Among 14 crystals that contain antimony, we look for a maximum zone-centre phonon frequency without LO shift of 297.80 cm⁻¹, give or take 30.00 cm⁻¹. The candidates are calculated one after another using SevenNet-l3i5 in SevenNet 0.13.0. We already have the mean atomic mass for all candidates, as listed below.

```
candidate,mean atomic mass (u)
Cd3Sb2 (Pn-3m),116
Al3InSb2As2 (Pmm2),74
BSbO4 (I4_1/amd),33
ZnPbSb4O12 (P-31m),53
LaAlNiSb (Pmn2_1),87
GaHgSbS (R3m),106
Ag2Sb8O21 (C2/m),49
InBSb2 (R3m),92
In4Sb3N (P-4m2),105
MnFeSb2O6 (R3),45
KAg2SbTe4 (I-42m),111
Sr4NbSbO8 (C2/m),50
Ti3Sn2Sb2 (C2/m),89
CuPtSb (half-Heusler),127
```

Earlier results for crystals that contain antimony show that those with a higher mean atomic mass mostly have a lower maximum zone-centre phonon frequency without LO shift. We use this to guide the choice.

The search begins with KAg2SbTe4, which gives 173.78 cm⁻¹. The value falls short, so we look for a lower mean atomic mass. InBSb2 has 92 u and gives 348.85 cm⁻¹. A straight line through the last two results puts the target at a mean atomic mass of about 98 u. Of the crystals left, In4Sb3N comes nearest, at 105 u, and gives 313.05 cm⁻¹. With this result within the tolerance, we have found our crystal after three runs in total.